Tuning the density of Sr2NCl (R-3m) through the biaxial strain in the (0001) plane

The task is to determine the biaxial strain in the (0001) plane that brings the density of Sr2NCl (R-3m) to 4.117 g/cm³ ± 0.010 g/cm³, by calculations with CHGNet 0.3.0+D3(BJ) in the chgnet package. Calculations are available only at -2, -1, 0, +1 and +2 %.

At 0 %, the starting point, the result is 4.137 g/cm³. It is established that stretching a crystal usually lowers its density. With the value so far too high, the search continues at +2 %. The result is 4.034 g/cm³. Between 0 % and +2 % the value crosses the target. A run at +1 %, within that interval, gives 4.084 g/cm³. The results for 0 % and +1 %, two neighbouring settings, enclose the target of 4.117 g/cm³, yet neither is within the tolerance. No setting is found. The best available is 0 %, with 4.137 g/cm³. Linear interpolation between the two suggests about +0.4 %.

For reference, the runs are tabulated below in the sequence in which they were carried out.

| strain (%) | density (g/cm³) |
|---|---|
| 0 | 4.137 |
| 2 | 4.034 |
| 1 | 4.084 |